Which of 11 films with (100) faces has an ionisation energy of 4.7 eV, within 0.1 eV? I calculate the ionisation energy with PBEsol in GPAW, one candidate at a time. Before these calculations, the structures were relaxed with r2SCAN.

The band gap of each candidate is known from earlier calculations and is listed below.

| candidate | crystal structure | film | band gap (eV) |
|---|---|---|---|
| ZrHfS4(100) | I-4m2 | 5.1 Å | 1.2 |
| RbAuI3(100) | C2/m | 5.9 Å | 0.7 |
| Ga2InAs2P(100) | Imm2 | 8.1 Å | 1.2 |
| SnSiO4(100) | P-42_1m | 6.8 Å | 2.0 |
| Zn2CdS3(100) | Cmc2_1 | 5.9 Å | 2.6 |
| AlGa2P3(100) | C2 | 5.8 Å | 0.5 |
| GaAlAs2(100) | Pmn2_1 | 4.0 Å | 1.8 |
| Li2GeO3(100) | Cmc2_1 | 14.5 Å | 3.8 |
| SiGe(100) | Ama2 | 9.8 Å, H-capped | 0.9 |
| ZrSO(100) | P4/nmm | 9.0 Å | 1.5 |
| Cd3SeS2(100) | Imm2 | 6.3 Å | 1.7 |

Among films with (100) faces, those with a larger band gap have mostly shown a higher ionisation energy in earlier results. I relied on this when selecting candidates.

My first calculation is for Li2GeO3(100) and gives 6.1 eV. Since the value is above the target, I choose SnSiO4(100), whose band gap is smaller at 2.0 eV. Its result is 7.4 eV. Contrary to the rule of thumb, SnSiO4(100) took the value further from the target. The band gap clearly does not decide everything, and I go on. To bring the value down, I pick RbAuI3(100), with a smaller band gap (0.7 eV), and get 4.7 eV. So this crystal is the one I was looking for, found after three runs.